This section searches 16 crystals that contain copper for a density of 9.72 g/cm³ within 0.20 g/cm³. Each candidate is calculated in turn with PBEsol in GPAW.

The table below lists the known mean atomic mass of every candidate.

\begin{tabular}{lr}
\hline
candidate & mean atomic mass (u) \\
\hline
TaCu6W (P-6m2) & 93.3 \\
Cu5AuSn6 (P-3m1) & 102.2 \\
Zr4Cu3Ir (P4/mmm) & 93.5 \\
Tl2Cu2Br3Cl3 (Cm) & 88.2 \\
NbVCo3Cu3 (P-4m2) & 63.9 \\
NbCoCuAg (Pmmm) & 80.8 \\
AlGaCu2Te4 (Pc) & 91.8 \\
Cu3Ag3Sn2 (Amm2) & 94.0 \\
LuInCu2 (Heusler) & 104.2 \\
AlCu2Ag (Heusler) & 65.5 \\
Cu3PS4 (Pc) & 43.7 \\
FeCu2SnS4 (Fmm2) & 53.7 \\
Cu3P (P-3m1) & 55.4 \\
CuSbS2 (R3m) & 62.4 \\
CuAgCl2 (R-3m) & 60.6 \\
InNiCuSn (F-43m) & 88.9 \\
\hline
\end{tabular}

The choice follows a trend from earlier results for crystals that contain copper: where the mean atomic mass is higher, the density is mostly higher as well.

The search starts at TaCu6W, whose density is 12.08 g/cm³.

To bring the result down, we take a crystal with a lower mean atomic mass, namely AlCu2Ag at 65.5 u. Its result is 8.04 g/cm³.

A straight line through the last two results crosses the target at a mean atomic mass near 77.1 u. We therefore calculate NbCoCuAg, whose mean atomic mass of 80.8 u is closest, and get 9.68 g/cm³.

The value lies within the tolerance, so this is the crystal in question and no further candidates need checking.